Our aim was to identify, among 12 crystals of space group P2/m, a crystal with a volume per atom of 16.733 Å³ to within 0.700 Å³. Each candidate's volume per atom was calculated in turn with r2SCAN in VASP.

We started from the known mean atomic mass of all candidates, given in the table below.

```
candidate   mean atomic mass (u)
HfPdTe2S2                  100.7
Y4AsClO4                    53.0
BaSrPb4                    175.6
HfNb2N3                     67.7
ZrPdTe2S2                   86.2
AlAg                        67.4
ZrHfTe2Se2                 113.8
Zr4CN3                      52.4
RuW3                       163.1
Y6ScInN8                    50.3
Ti3Nb2Ru5                   83.5
Cd6Te5Se                   116.0
```

For crystals of space group P2/m, previous results indicate that the volume per atom tends to be larger where the mean atomic mass is higher, and the choice of the next candidate followed this trend.

We began with Cd6Te5Se and obtained a volume per atom of 27.665 Å³. With the value above the target, we moved to Y4AsClO4, whose mean atomic mass of 53.0 u is lower, and found 17.204 Å³. With this result the sought crystal had been found, and no further candidates were examined.